### How the pressure changes the change in volume per atom of MgTe (P6_3/mmc)

We want the change in volume per atom of MgTe (P6_3/mmc) to equal −14.0 %, within 0.5 %. The setting we vary is the pressure. Each run is a PET-OMAD-S calculation in UPET 0.3.1. Keep in mind that only a few settings are available. They are 2, 4, 6 and 8 GPa.

We begin at 6 GPa. The first run gives −11.5 %. The target is lower than this. With only one run, the direction is unknown. So we also calculate at 2 GPa, which yields −4.7 %. The last two runs define a straight line. That line hits the target near 7.5 GPa. We run at 8 GPa, the nearest setting, and obtain −14.3 %. We have hit the target within the tolerance. The search is over.